At which thickness of a film with (010) faces does Ag2Se (Cmcm) have a band gap of 0.968 eV? We accept a deviation of 0.040 eV. The calculations use PBEsol in GPAW. Pick the setting from this list: 3.9, 7.8, 11.6 and 15.5 Å. Other values cannot be run.

First we calculate at 15.5 Å. This gives 0.592 eV. Our first run took an end setting. The value came out too low. So we can only move in one direction. We try 11.6 Å and get 0.721 eV. The step helped, but not enough. The next run is further on, at 3.9 Å. It gives 1.337 eV. The results at 3.9 Å and 11.6 Å bracket the target. Next we run at 7.8 Å, between the two. It gives 0.940 eV. That meets the target of 0.968 eV. No more runs are needed.

The next table shows every run described above, in order.

| thickness (Å) | band gap (eV) |
|---|---|
| 15.5 | 0.592 |
| 11.6 | 0.721 |
| 3.9 | 1.337 |
| 7.8 | 0.940 |